We have been determining, by calculation with MACE-MPA-0 in MACE, which biaxial strain in the (001) plane gives BaSrRu2O6 (Amm2) a mean nearest-neighbour distance of 2.160 Å to within 0.002 Å. The calculations could only be carried out at -2.4, -1.2, 0, +1.2 and +2.4 %, so the answer has to be read from these settings.

We began at 0 % and obtained 2.151 Å. Since stretching a crystal usually moves its atoms apart, and the value found so far was too low, the search shifted to +1.2 %, where the result was 2.160 Å. That is close enough to the target of 2.160 Å, and no further runs were needed.